Finding the right thickness of a film with (001) faces for a target mean nearest-neighbour distance in Fe (bcc)

My question here is simple: what thickness of a film with (001) faces brings the mean nearest-neighbour distance of Fe (bcc) to 2.4774 Å, give or take 0.0005 Å? To find out, I ran MACE-MPA-0 calculations in MACE 0.3.16. I could only run the calculations at 5.7, 9.9, 14.2 and 18.4 Å, so the answer has to come from those settings.

My first run, at 18.4 Å, gives 2.4806 Å.

At the edge of the available range, the first setting gives a value above the target. The search is thus restricted to one side. Setting 14.2 Å is tried next and yields 2.4772 Å.

This is within the tolerance, so the search is over.